**Crystals of space group P3m1 and their volumes per atom: finding the one we needed**

The question was which of 12 crystals of space group P3m1 had a volume per atom of 35.129 Å³, within 0.500 Å³. We calculated the volume per atom one candidate at a time, with LDA in SIESTA.

For every candidate the mean atomic mass was on hand from the start, listed in the table below.

\begin{tabular}{lr}
\hline
candidate & mean atomic mass (u) \\
\hline
Cu5AuBr6 & 83 \\
HfSi3C4 & 39 \\
ZnCdTeSe & 96 \\
Cd3Te2Se & 112 \\
TiSnS4 & 49 \\
AuBiTe2 & 165 \\
Cd4As2S & 90 \\
AlGaBiAs & 95 \\
ZrSn2Te3SeS2 & 95 \\
Ga8Sb3As3P2 & 76 \\
NbWSn2S8 & 64 \\
Mo4TeSe5S2 & 81 \\
\hline
\end{tabular}

Earlier work on crystals of space group P3m1 had shown that a higher mean atomic mass mostly meant a larger volume per atom, so we chose accordingly. We picked TiSnS4 to start with, and it came out at 19.971 Å³. With the result below the target, we chose Cd3Te2Se, which had a higher mean atomic mass at 112 u, and got 30.624 Å³. It was too low, so we went for a crystal with a higher mean atomic mass. That was AuBiTe2, at 165 u, and it came out at 35.350 Å³. This was the crystal we wanted, so we stopped there.